### Selecting from crystals of space group C2/m by mean nearest-neighbour distance

Candidates from 13 crystals of space group C2/m are calculated one by one with rev-vdW-DF2 in VASP 6.6.1 until one has a mean nearest-neighbour distance of 1.7903 Å within 0.0300 Å. Known values of mean atomic mass for the candidates are given below.

| candidate | mean atomic mass (u) |
|---|---|
| CuCl2 | 44.8 |
| Sc6Te7Se2 | 88.1 |
| Sn2OF2 | 58.3 |
| Sn3Se4S2 | 81.8 |
| ZrTi2Sn2Se10 | 80.9 |
| Ge2OF2 | 39.9 |
| AlCl3 | 33.3 |
| Si6GeSnO16 | 25.7 |
| NbWSe4 | 98.8 |
| CoAuBi4 | 182.0 |
| ZrHf4S10 | 75.1 |
| Ge2Pb2Se3S3 | 89.3 |
| Pb2OF2 | 93.7 |

Among crystals of space group C2/m, a higher mean atomic mass has mostly gone with a larger mean nearest-neighbour distance in earlier results. The choice is guided by this.

The first candidate, CoAuBi4, gives 2.9026 Å. A lower mean atomic mass should lower the result, so CuCl2 (44.8 u) is calculated next, giving 2.2862 Å. The value exceeds the target, so Si6GeSnO16, with a lower mean atomic mass of 25.7 u, comes next and gives 1.8006 Å. The search therefore ends here, with this crystal as the one sought.